# Finding the pressure that gives HgPbS2 (R3m) a chosen density

The question here is which pressure sets the density of HgPbS2 (R3m) to 9.078 g/cm³, within 0.030 g/cm³, and we answer it with LDA calculations in CP2K. Calculations are possible at 0, 1.5, 3, 4.5 and 6 GPa and at no intermediate or further settings.

At 0 GPa, the first run yields 8.793 g/cm³. The current result is too low. It is known that pressure raises the density. The search accordingly steps to 3 GPa, where the value becomes 9.140 g/cm³. Between 0 GPa and 3 GPa the result passes the target, so we run at 1.5 GPa next. This gives 8.971 g/cm³. The search ends without a match. Between 1.5 GPa and 3 GPa the results pass 9.078 g/cm³, but neither is close enough. The best of them is 3 GPa, which gives 9.140 g/cm³. Interpolating linearly between the two results gives roughly 2.4 GPa for the target.